**Finding a crystal with a target band gap among films that contain selenium**

This search runs through 12 films that contain selenium, one r2SCAN calculation in VASP at a time, until a band gap of 1.8 eV, within 0.1 eV, turns up.

Each candidate's mean nearest-neighbour distance comes from earlier calculations and appears in the table below.

| candidate | crystal structure | film | mean nearest-neighbour distance (Å) |
|---|---|---|---|
| SrMgSe2(110) | P4/mmm | 14.8 Å | 2.8306 |
| GeSe2O6(010) | P2_1/c | 7.0 Å | 1.7348 |
| CdSe(110) | zinc blende | 8.7 Å | 2.6053 |
| Zn3SeS2(010) | Imm2 | 5.8 Å | 2.2966 |
| LaSe(110) | rock salt | 6.4 Å | 2.9775 |
| MgHgTeSe(11-20) | R3m | 4.4 Å | 2.5949 |
| Bi2SeO2(101) | I4/mmm | 11.1 Å | 2.3420 |
| HfTiSe4(010) | P2_1/m | 7.7 Å | 2.4554 |
| LiGaSe2(110) | I-42d | 10.4 Å | 2.3995 |
| BeSe(110) | zinc blende | 5.4 Å | 2.1770 |
| Pb2SeS(11-20) | R-3m | 6.5 Å | 2.8838 |
| CdPbSeS(11-20) | P3m1 | 4.1 Å | 2.6999 |

Among films that contain selenium, a larger mean nearest-neighbour distance mostly goes with a smaller band gap, according to earlier results. The search uses this to pick its next candidate. MgHgTeSe(11-20) goes first, with a band gap of 2.4 eV. To bring the value down, we try SrMgSe2(110), with a mean nearest-neighbour distance of 2.8306 Å, which is larger. It returns 1.6 eV. On a straight line, the target sits at a mean nearest-neighbour distance around 2.7717 Å. We pick CdPbSeS(11-20), whose mean nearest-neighbour distance of 2.6999 Å comes closest, and obtain 1.1 eV. Here the rule of thumb fails: CdPbSeS(11-20) lands further from the target, and the mean nearest-neighbour distance proves only a rough guide. The search continues. To raise the value, we try CdSe(110), with a mean nearest-neighbour distance of 2.6053 Å, which is smaller. It returns 1.8 eV. That matches the target of 1.8 eV, and the search ends after four runs.